Adjustment of pressure to set the mean nearest-neighbour distance of Li5BrCl4 (I4/mmm)

The pressure at which Li5BrCl4 (I4/mmm) has a mean nearest-neighbour distance of 2.4337 Å (tolerance 0.0100 Å) is determined from a series of PET-OMAD-S calculations with UPET. Calculations are available only at 0, 4, 8, 12 and 16 GPa.

Run 1: 0 GPa, result 2.5063 Å. It is known that pressure usually brings the atoms closer together. As the value so far is too high, the search continued with 4 GPa. The result was 2.4360 Å. This meets the target within the tolerance. No further runs were made.